Using VASP 6.6.1 with PBE, a series of runs for In2CdSe4 (I-4) was made to locate the biaxial strain in the (100) plane that gives a minimum direct gap of 0.940 eV to within 0.008 eV. Only the settings 0, +1.2, +2.4 and +3.6 % were accessible in the calculations.

The search begins at 0 %, where the result is 0.955 eV. Here the opening run sat at a limit of the range and came out too high. The search therefore turns to the remaining side, where +2.4 % gives 0.878 eV. As 0 % and +2.4 % give results on either side of the target, the search continues at +1.2 %, which lies between them. The value there is 0.916 eV. No available setting meets the target. Between the neighbouring settings 0 % and +1.2 % the results bracket 0.940 eV, but both lie outside the tolerance. Linear interpolation gives about +0.5 % for the target, and the closest result is that of 0 %, at 0.955 eV.